## Setting the in-plane stress of MgIn (P4/mmm) by adjusting the biaxial strain in the (110) plane

Question: at which biaxial strain in the (110) plane does the in-plane stress of MgIn (P4/mmm) reach −0.661 GPa, within 0.200 GPa? Calculations with PBE in VASP 6.6.1 answer it. Runs are possible only at -2, -1, +1 and +2 %.

Starting at −2 % gives −1.497 GPa. More stretching needs more tensile stress. With the current value too low, the next setting is −1 %, which yields −0.741 GPa. This meets the target of −0.661 GPa within tolerance, and no further runs are needed.